For SrZn2N2 (P2/m) I look for the strain along [100] under uniaxial stress that brings the volume per atom to 15.012 Å³, give or take 0.010 Å³, using optB88-vdW in VASP. Runs are possible at -1.6, -0.8, 0, +0.8 and +1.6 % only, so I have to work with those points.

The first setting I try is −1.6 %. Result: 14.958 Å³. The last result is too low, and stretching a crystal usually gives it more volume. I therefore chose −0.8 % as the next setting. Result: 15.006 Å³. The result matches the target of 15.012 Å³ closely enough, so I end the search.